### The minimum direct gap across crystals that contain beryllium and the choice of a candidate

In this protocol the minimum direct gap of 8 crystals that contain beryllium is calculated one crystal after the other with PBE+D3(BJ) in GPAW until one of them reaches 4.7 eV within 0.1 eV. The geometries entering the calculations had been obtained earlier by relaxation with r2SCAN.

The candidates are listed below together with their mean atomic mass, which is known beforehand.

```
candidate	structure	mean atomic mass (u)
ZnBe2Br6	C222	62.54
BeO	P4_2/mnm	12.51
ZnBe2Cl6	C222	32.90
ZnBeHgTe3	Cm	109.63
BeF2	P6_222	15.67
BeSe	zinc blende	43.99
ZnBe2H6	C222	9.94
ZnBe2F6	C222	21.93
```

Earlier results for crystals that contain beryllium show that those with a higher mean atomic mass mostly have a smaller minimum direct gap, and this guides the choice of the next candidate.

As the first candidate we take BeSe. Its minimum direct gap comes out at 4.2 eV. Since the result lies below the target, we turn to a crystal with a lower mean atomic mass, namely ZnBe2Cl6 at 32.90 u. It gives 4.8 eV. That agrees with the target of 4.7 eV closely enough, so this is the crystal in question, and the search stops.